Which of the crystals that contain titanium has the wanted mean nearest-neighbour distance

The target is a mean nearest-neighbour distance of 2.0908 Å, within 0.0300 Å. There are 13 crystals that contain titanium to choose from. Candidates are calculated one by one, using PET-OMat-S in UPET 0.3.1. For each candidate, the mean atomic mass is known in advance. It is shown below.

| candidate | structure | mean atomic mass (u) |
|---|---|---|
| Ti6Co2NiW3 | Cmmm | 84.6 |
| La4TiAs4C | P-6m2 | 91.5 |
| Ti3FeSi4 | R3 | 39.0 |
| HfTi3NbN5 | I4mm | 48.5 |
| TiTaNb2Ru8 | R3m | 101.9 |
| SrCaTi2O6 | P4/mmm | 31.9 |
| TiRuBi2O6 | Pmm2 | 66.3 |
| Ti2AlCu | I4/mmm | 46.6 |
| TiTaGe2 | Pmmm | 93.5 |
| ZrTiN2 | Cm | 41.8 |
| Ti2Pt2SiGe | P-4m2 | 97.8 |
| TiTaCN | P3m1 | 63.7 |
| Hf3TiSi8 | C222 | 67.3 |

The choice is guided by earlier results. In crystals that contain titanium, the mean atomic mass and the mean nearest-neighbour distance mostly rise together. A higher mean atomic mass points to a larger mean nearest-neighbour distance.

The search begins with HfTi3NbN5. The mean nearest-neighbour distance is 2.1351 Å.

This lies above the target. A lower mean atomic mass should help. Ti2AlCu is taken next, with a mean atomic mass of 46.6 u. The result is 2.7667 Å.

The result for Ti2AlCu moved away from the target. This goes against the rule of thumb. So the mean atomic mass is not all that counts. The search goes on. As the value is too high, the search moved to a lower mean atomic mass, choosing SrCaTi2O6 (31.9 u). The calculation gave 2.1117 Å.

This crystal meets the target of 2.0908 Å. The search is complete.